In this exercise, we look for the strain along [1-100] under uniaxial stress at which Ba4Ta2O9 (P6_3/m) has a volume per atom of 17.519 Å³, to within 0.010 Å³. The calculations use PBEsol in CP2K 2026.2. You can only run the calculation at the following settings: -2.4, -1.2, 0, +1.2 and +2.4 %.

The calculation at 0 % comes out at 17.478 Å³. At this point the result is too low, and stretching a crystal usually gives it more volume. The search therefore continues with +1.2 %, which yields 17.522 Å³. This is within the tolerance, so the search ends here.